### Tuning the mean nearest-neighbour distance of GaIn3N4 (P3m1) by biaxial strain in the (0001) plane

At what biaxial strain in the (0001) plane would the mean nearest-neighbour distance of GaIn3N4 (P3m1) reach 2.0849 Å, within 0.0006 Å? Calculations with PBEsol in VASP 6.6.1 were used to find out. Only a fixed set of settings was available for the simulations: 0, +0.5, +1 and +1.5 %.

The first run, at +0.5 %, gave 2.0765 Å.

With the current value too low, the search drew on a basic fact: stretching a crystal usually moves its atoms apart. Following it, the next run was made at +1.5 % and gave 2.0849 Å.

The value was within the tolerance of the target, which ended the search after two runs.